We look for the pressure that brings the density of Fe2GeP (P-6m2) to 7.099 g/cm³, allowing a deviation of 0.020 g/cm³. Each run uses PBE in VASP 6.6.1. Keep in mind that the crystal can be computed at 0, 2.5, 5, 7.5 and 10 GPa only.

A first run is made at 5 GPa, and it gives 7.188 g/cm³. The value so far is too high. Since pressure raises the density, the next setting to try is 2.5 GPa, which gives 7.096 g/cm³. The search is therefore complete after two runs, with the result within the tolerance.